Search over share of I replaced by H for the wanted transverse speed of sound of NaI (rock salt)

The question for NaI (rock salt) is at which share of I replaced by H its transverse speed of sound reaches 1.526 km/s, within 0.090 km/s. We are answering it with PET-OMAD-S calculations in UPET 0.3.1. The available settings are 0, 25, 75 and 100 %, and nothing in between can be run.

Starting from 75 %, we get 2.377 km/s. Since the value is too high and one run can't show the direction, we checked 100 % as well, which gives 3.551 km/s. That moved us away from the target, so we turned around and ran 0 %, which gives 1.517 km/s. This is close enough to the target of 1.526 km/s, and we stop after three runs. Between the runs, the value would hit exactly 1.526 km/s at roughly 0.8 %, going by interpolation.